Target: density of states near the Fermi level of 0.717 states/eV per atom, tolerance 0.010 states/eV per atom, among 9 crystals of space group I4/mmm. Density of states near the Fermi level is computed per candidate, using PBEsol in FLEUR MaX-R8.1. All structures were relaxed with LDA before these calculations. Candidates with their known mean atomic mass:

```
candidate  mean atomic mass (u)
SiGe2                      57.8
RbZn2Al2                   54.0
Fe3Pd4Pt                   98.5
Fe3Ni4Pt                   74.7
CsZn2Al2                   63.5
KZn2Al2                    44.8
NaZn2Al2                   41.5
Zr2Cu                      82.0
Fe3Co4Pt                   74.8
```

Earlier results on crystals of space group I4/mmm show a trend: where mean atomic mass is higher, density of states near the Fermi level is mostly higher. Candidates are chosen with this in mind. Zr2Cu is run first and gives 0.568 states/eV per atom. Result too low. Next candidate Fe3Pd4Pt, mean atomic mass 98.5 u, higher than before. Result 0.717 states/eV per atom. That matches the target of 0.717 states/eV per atom, so this crystal is the answer. Search closed after two runs.